**Searching crystals that contain gallium for a chosen mean nearest-neighbour distance**

Using r2SCAN in VASP 6.6.1, we will calculate the mean nearest-neighbour distance of 9 crystals that contain gallium one by one until we find one at 2.020 Å, allowing a deviation of 0.020 Å.

The following table shows the mean atomic mass of each candidate, known in advance.

| candidate | structure | mean atomic mass (u) |
|---|---|---|
| Sc2AlGa2N5 | R3m | 32.6 |
| Al5GaSbAs3P2 | Cm | 51.1 |
| AlGa2As2N | I-4m2 | 55.0 |
| Ga7Pd3 | Im-3m | 80.7 |
| Ga2SbAs | R3m | 84.0 |
| Al2GaN3 | Immm | 27.6 |
| Ga2Se3 | C2/m | 75.3 |
| YGaPt | P-62m | 117.9 |
| GaAsTeS2 | Imm2 | 67.3 |

Earlier results for crystals that contain gallium show that those with a higher mean atomic mass mostly have a larger mean nearest-neighbour distance. We can use this to guide the choice. As a first try, AlGa2As2N gives 2.249 Å. The value lies above the target. A crystal with a lower mean atomic mass is therefore next: Sc2AlGa2N5, whose mean atomic mass is 32.6 u. It gives 2.134 Å. Because the result is too high, we choose Al2GaN3, whose mean atomic mass of 27.6 u is lower. Its result is 2.025 Å. That value is close enough to the target of 2.020 Å, and this crystal is the one the search was after. It took three runs.